The question is which of 12 films that contain tellurium has an ionisation energy of 5.709 eV, within 0.030 eV. I calculate the ionisation energy with PBEsol in the unnamed code, one candidate at a time. The table below lists the mean nearest-neighbour distance of each candidate from earlier calculations.

| candidate | crystal structure | film | mean nearest-neighbour distance (Å) |
|---|---|---|---|
| Zn2Hg3Te4Se(11-20) | R3m | 8.8 Å | 2.6201 |
| PtSnTe4(110) | Imma | 11.4 Å | 2.6892 |
| Hf2Ti2TeO7(100) | – | 12 Å, Te at the surface | 1.9712 |
| TeO2(100) | P4_12_12 | 12.1 Å | 1.8931 |
| Sc2GeTe3Se(010) | Imm2 | 5.8 Å | 2.6933 |
| CdCu2SiTe4(100) | I-42m | 12.2 Å | 2.5286 |
| CdHgTeSe(11-20) | R3m | 6.7 Å | 2.6453 |
| CdHg4Te4Se(11-20) | R3m | 4.6 Å | 2.6944 |
| Hg5Te2Se2S(11-20) | R3m | 8.8 Å | 2.6148 |
| GeTe(001) | P4/nmm | 13.3 Å | 2.7861 |
| HgTe(110) | – | 12 Å, Te at the surface | 2.7753 |
| LaBiTeO2(100) | I4mm | 4.0 Å | 2.3427 |

For films that contain tellurium, earlier results show the ionisation energy mostly falling as the mean nearest-neighbour distance rises. I use this to pick the next candidate.

CdHg4Te4Se(11-20) goes first, at 5.121 eV.

The value is too low. Next is LaBiTeO2(100), with a smaller mean nearest-neighbour distance of 2.3427 Å, and it gives 4.519 eV.

LaBiTeO2(100) goes the wrong way, contrary to the rule of thumb. The mean nearest-neighbour distance alone does not decide the result. Since the result lies below the target, I pick TeO2(100), whose mean nearest-neighbour distance is smaller at 1.8931 Å. It gives 5.715 eV.

That is within the tolerance, so this is the crystal the search was for.